For Y2ScInN4 (R-3m), the task is to tune the biaxial strain in the (10-10) plane until the mean nearest-neighbour distance is 2.3414 Å, within 0.0020 Å. Each setting is calculated with PBE in VASP. The available settings are 0, +1, +2 and +3 %, and any answer must come from this list.

The search begins at 0 %, with a result of 2.3650 Å.

The first run already used the setting at the end of the range, and its value came out too high. Only settings on one side remain, so the next run used +2 %, which gave 2.3412 Å.

The value is within the tolerance, and we stopped the search at this point, after two runs in total.